Here we look for the biaxial strain in the (0001) plane at which the strain normal to the plane of Li2TaNbO6 (R3) equals -0.87 %, within 0.10 %, based on PBEsol calculations in VASP. Runs are available only at the following settings: -1.6, -0.8, +0.8 and +1.6 %.

The first calculation is done at -1.6 % and comes out at 1.01 %. Going to -0.8 % is the natural next step, because the value is too high and a crystal that is stretched in a plane usually gets thinner across it. The run at -0.8 % gives 0.50 %. The last two runs, joined by a straight line, give an estimate of about +1.35 %. The next run therefore goes to +1.6 %, the nearest available setting, giving -0.93 %. So the answer is +1.6 %, which gives -0.93 %. It took three runs to get there.